**Controlling the lattice parameter a of MgZnSe2 (R3m) through the pressure**

Calculations with PBEsol+D3(BJ) in GPAW were used to establish the pressure at which MgZnSe2 (R3m) attained a lattice parameter a of 4.00 Å, with a tolerance of 0.01 Å. The grid of settings comprised 0, 1.5, 3, 4.5 and 6 GPa only.

The search began at 3 GPa, where the value was 3.97 Å.

The value obtained so far was too low. Since pressure usually shortens the lattice parameters, the next run used 0 GPa, which gave 4.04 Å.

A straight line through the last two runs reached the target at about 1.7 GPa. The nearest available setting was 1.5 GPa, which gave 4.00 Å.

This lay close enough to the target of 4.00 Å, and the search stopped after three runs.